PtS2 (CdI2 type): matching a target ionisation energy by varying the number of layers

We searched for the number of layers that gave PtS2 (CdI2 type) an ionisation energy of 6.575 eV, within 0.040 eV. The calculations used rev-vdW-DF2 in VASP. We could run the calculations at 1, 2, 3 and 4 layers and at no other settings.

A first run at 2 layers came out at 5.838 eV. This was too low. With one run only, the direction was unknown. A run at 3 layers gave 5.752 eV. The last step went the wrong way. We crossed to the other side, to 1 layer. It gave 6.560 eV. That met the tolerance. The search was over after three runs.